Setting the volume per atom of Ta2WMo2 (I4mm) through the biaxial strain in the (001) plane

At what biaxial strain in the (001) plane does the volume per atom of Ta2WMo2 (I4mm) come to 16.59 Å³, within 0.03 Å³? The runs below, done with PBE in CP2K 2026.2, answer this. I should say that runs are possible at -1.5, -0.75, 0, +0.75 and +1.5 % and at nothing in between.

I started at +1.5 %, which gave 16.92 Å³. Up to now the value is too high. It is known that stretching a crystal usually gives it more volume. Following that, the search moves on to +0.75 %, where the result is 16.76 Å³. A linear estimate from the last two runs gives about -0.05 %. The next run was therefore at 0 %, the nearest available setting, with a result of 16.60 Å³. That meets the target within the tolerance, so there was no need to go further. In all, the search used three runs.

The table below lists every run from the steps above, in the order they were done.

```
strain (%)  volume per atom (Å³)
1.5                        16.92
0.75                       16.76
0                          16.60
```